# A screen of crystals that contain calcium by transverse speed of sound

We look for a crystal with a transverse speed of sound of 3.50 km/s, allowing 0.05 km/s, among 11 crystals that contain calcium. One candidate at a time is calculated with MACE-MPA-0 in MACE.

The table below lists each candidate with its mean atomic mass, which is known in advance.

```json
[
  {"candidate": "SrCaSn2O6 (Fm-3m)", "mean atomic mass (u)": 46},
  {"candidate": "CaMgMn3O8 (Cm)", "mean atomic mass (u)": 27},
  {"candidate": "BaCaHf2O6 (P4/mmm)", "mean atomic mass (u)": 63},
  {"candidate": "Ca2LiTl (Heusler)", "mean atomic mass (u)": 73},
  {"candidate": "SrCaHf2O6 (Pmm2)", "mean atomic mass (u)": 58},
  {"candidate": "Ca2TiRuO6 (P4/mmm)", "mean atomic mass (u)": 33},
  {"candidate": "CaMgCr4O8 (F-43m)", "mean atomic mass (u)": 29},
  {"candidate": "CaZn2AsP (P3m1)", "mean atomic mass (u)": 55},
  {"candidate": "Ca4AlGa3Si4H4 (P3m1)", "mean atomic mass (u)": 32},
  {"candidate": "SrCaNb2O6 (P4/mmm)", "mean atomic mass (u)": 41},
  {"candidate": "Ca8Bi3PO2 (Amm2)", "mean atomic mass (u)": 72}
]
```

To choose among the candidates, we use what earlier results for crystals that contain calcium show: a higher mean atomic mass mostly comes with a lower transverse speed of sound.

We begin with Ca2LiTl. Its transverse speed of sound comes out as 2.06 km/s.

The value is too low. A lower mean atomic mass should help, so Ca4AlGa3Si4H4 (32 u) is next. Its result is 3.50 km/s.

The search ends with this crystal, after two runs.